# A search among crystals that contain tin for a given effective hole mass

We searched among 9 crystals that contain tin for one with an effective hole mass of 1.38 mₑ, within 0.06 mₑ, calculating the effective hole mass with r2SCAN+rVV10 in VASP 6.6.1 for one candidate at a time. Structural relaxation had been carried out separately with PBE before the properties were computed. Values of the minimum direct gap for all candidates are available from earlier calculations and are listed below.

```
candidate            minimum direct gap (eV)
Mg2Sn3O8 (P6_3mc)                        2.5
SiGeSn2O8 (Pm)                           1.8
Ba3ZrSn2O9 (P4/mmm)                      2.2
KSn2BiO6 (Amm2)                          2.3
NbAlSn2O6 (P4/mmm)                       0.8
Ge5SnTe4Se2 (Cm)                         0.7
ZrHfSnO6 (P3m1)                          3.5
Mg2GeSnO6 (R3)                           3.8
Ca2TiSnO6 (P4/mmm)                       2.8
```

Earlier results for crystals that contain tin link a larger minimum direct gap to a larger effective hole mass in most cases, and this tendency served as a guide in choosing among them.

The search started with Ge5SnTe4Se2, whose effective hole mass comes out as 0.19 mₑ. This is below the target, so we turned to a crystal with a larger minimum direct gap, namely Ba3ZrSn2O9 (2.2 eV), which gives 1.42 mₑ. The crystal thus meets the target of 1.38 mₑ within the tolerance and is the one the search was aimed at.